The question addressed here is which pressure gives PbS (rock salt) a density of 8.113 g/cm³, with a tolerance of 0.040 g/cm³. The answer is obtained from PET-OMAD-S calculations in UPET. Runs can be carried out at 0, 1.5, 3 and 6 GPa only.

At 0 GPa, the starting point, the calculation returns 7.719 g/cm³.
The present value is too low. As pressure raises the density, the appropriate next setting is 1.5 GPa. The calculation at this setting gives 7.931 g/cm³.
A straight line through the last two runs reaches the target at about 2.8 GPa. The nearest available setting is 3 GPa, which gives 8.124 g/cm³.
This is sufficiently close to 8.113 g/cm³, and the search concludes at this point.